There are 12 crystals of space group F-43m that contain cobalt to choose from. The target is a formation energy of -0.63 eV/atom, with a tolerance of 0.03 eV/atom. The candidates are calculated one after another with PBEsol in VASP. The following table gives the mean atomic mass of each candidate, which is already known.

```
candidate,mean atomic mass (u)
CoNi2Cu,60
MnGaFeCo,60
MnFeCoSn,72
TaCoNiRu,100
MnInFeCo,71
CoCuRePb,129
TaVCo4,78
TiInFeCo,69
ZrInFeCo,80
MnFeCoGe,61
MgZnCo4O8,32
MnAlFeCo,49
```

Among crystals of space group F-43m that contain cobalt, a higher mean atomic mass mostly goes with a higher formation energy. This is known from earlier results. It helps us choose the next candidate.

First, MnInFeCo is calculated. The result is 0.19 eV/atom. The value lies above the target. A crystal with a lower mean atomic mass is therefore next. This is MnAlFeCo, at 49 u. The result is -0.26 eV/atom. This is too high. The next choice is MgZnCo4O8, which has a lower mean atomic mass of 32 u. Its result is -1.48 eV/atom. After three runs, no matching crystal was found. The search rule and the earlier results set the expected mean atomic mass between 32 u and 49 u. However, no untried candidate has a mean atomic mass in this interval. The nearest result belongs to MnAlFeCo, with a value of -0.26 eV/atom.